# Setting the volume per atom of Zn3TeO6 (R3) by varying the biaxial strain in the (0001) plane

We determine the biaxial strain in the (0001) plane at which Zn3TeO6 (R3) has a volume per atom of 11.09 Å³. The tolerance is 0.02 Å³. Calculations use SevenNet-l3i5 as implemented in SevenNet 0.13.0. Calculations are available only at -3.6, -2.4, -1.2 and 0 %.

We begin with 0 %, which gives 11.25 Å³. The result to date is too high. The next step follows from the fact that stretching a crystal usually gives it more volume. Setting -2.4 % gives 10.94 Å³.

The last two runs define a straight line. This line meets the target at about -1.2 %. We use -1.2 %, the nearest available setting, and obtain 11.10 Å³. This is within the tolerance, so no further run is needed.